I searched 10 crystals of three elements for a minimum optical phonon frequency of 77.68 cm⁻¹ within 7.00 cm⁻¹. The minimum optical phonon frequency of each candidate was computed individually with LDA in the unnamed plane-wave code.

The table below lists the bulk modulus of each candidate, taken from earlier calculations.

```
candidate,structure,bulk modulus (GPa)
TeSO6,R-3,151
AlRu2Mo,Heusler,279
Al3AsP2,P3m1,85
K2PdC2,P-3m1,44
Sc2CoSn,P4/mmm,99
Zn6WO8,Fm-3m,136
Ta2NbN3,R32,372
MnZnS2,P4/mmm,89
CaZnO2,P3m1,109
ScAlO3,R-3,223
```

Earlier results for crystals of three elements show that those with a higher bulk modulus mostly have a higher minimum optical phonon frequency, and I used this to guide the choice. A first calculation for CaZnO2 gave 103.71 cm⁻¹. To bring the value down, I chose Al3AsP2, whose bulk modulus is lower at 85 GPa. Its result was 76.07 cm⁻¹. That places the crystal within the tolerance, and the search among the candidates ended there.